# Screening crystals of space group I-4m2 by density

Problem: which of 10 crystals of space group I-4m2 has a density of 4.293 g/cm³, within 0.200 g/cm³? The density is calculated with PBE in the unnamed plane-wave code, one candidate at a time.

Known in advance for every candidate: the mean atomic mass.

| candidate | mean atomic mass (u) |
|---|---|
| Mg3Cd2Te5 | 94 |
| Si | 28 |
| In3SbAs2 | 103 |
| TaNbO | 97 |
| Al2GaAs3 | 58 |
| ScAs2 | 65 |
| TaH | 91 |
| ZnBe2Se3 | 53 |
| Ga2InAs3 | 80 |
| Ag2PdS2 | 77 |

Among crystals of space group I-4m2, a higher mean atomic mass has mostly gone with a higher density in earlier results. The search uses this as a guide. We start with Ag2PdS2. The result is 5.892 g/cm³. The last result is too high, so the next candidate has a lower mean atomic mass: ScAs2, with 65 u. It gives 4.325 g/cm³. This is the crystal that was looked for. The search took two runs.